**Target density of Zn4TeSe2S (P3m1): scan over biaxial strain in the (0001) plane**

Calculations with r2SCAN in VASP were run for Zn4TeSe2S (P3m1) to find the biaxial strain in the (0001) plane giving a density of 5.30 g/cm³, within 0.01 g/cm³. Runs could be carried out only at -2, -1, 0, +1 and +2 %.

The search began with a run at 0 % and a result of 5.15 g/cm³. The value at that point was too low. Since stretching a crystal usually lowers its density, the next run used -2 %, which gave 5.30 g/cm³. With this result inside the tolerance, the search was complete after two runs.